### Selecting a crystal by minimum direct gap among crystals of four elements

Of 15 crystals of four elements, one with a minimum direct gap of 2.73 eV, within 0.20 eV, is sought. Each candidate is calculated in turn with PBEsol in GPAW. The formation energy of each candidate is known from earlier calculations:

| candidate | structure | formation energy (eV/atom) |
|---|---|---|
| Sc2BiIO4 | P4/mmm | -2.378 |
| SiGeP2O | P2_1 | -0.585 |
| Zr2HfSnO8 | Pmm2 | -3.046 |
| Sr2NbSbO6 | I4/m | -2.513 |
| ZrZnCu2S4 | I-42m | -0.813 |
| KScTi2O6 | Pmm2 | -3.021 |
| ZrSiGe2O8 | P3 | -2.256 |
| SiGe2SnO8 | Immm | -1.938 |
| Lu2TaNbO8 | P2 | -3.242 |
| Fe2GeSeS2 | Pc | -0.528 |
| Sr2CeSnO6 | P4/mmm | -2.668 |
| YScTa2O8 | P2 | -3.269 |
| BaSrTi2O6 | Imm2 | -3.203 |
| CsRb2ScF6 | I4/m | -3.270 |
| Sr3CaHF7 | Amm2 | -3.508 |

Trend for crystals of four elements from earlier results: higher formation energy, mostly smaller minimum direct gap. The candidates are chosen accordingly.

First, Fe2GeSeS2. Result: 0.35 eV. Since the last result is too low, the next candidate has a lower formation energy: SiGe2SnO8, at -1.938 eV/atom, giving 1.93 eV. A straight line through the last two results puts the target at a formation energy of about -2.652 eV/atom. Nearest among those left: Sr2CeSnO6 (-2.668 eV/atom), which gives 2.46 eV. The linear estimate for the formation energy is about -3.040 eV/atom, and of the remaining candidates Zr2HfSnO8 comes nearest, with -3.046 eV/atom. It gives 2.59 eV. This crystal is the one sought, and the search ends.